The aim was to identify the pressure at which MoSi2 (I4/mmm) has a lattice parameter c of 7.7813 Å, within 0.0060 Å. To this end, PBEsol calculations were carried out with VASP. The available settings are restricted to 0, 3, 6 and 12 GPa.

The search was started at 0 GPa, where 7.8234 Å was found.

The value obtained so far was too high. Since pressure usually shortens the lattice parameters, the search moved to 6 GPa, which gave 7.7659 Å.

A linear estimate from the previous two runs suggests 4.4 GPa. Accordingly, 3 GPa was chosen as the nearest available setting, yielding 7.7937 Å.

The target of 7.7813 Å falls between the results obtained with 3 GPa and 6 GPa, which are neighbouring settings, yet neither result lies within the tolerance. The nearer value, 7.7937 Å, corresponds to 3 GPa. An estimate of approximately 4.3 GPa is obtained by linear interpolation.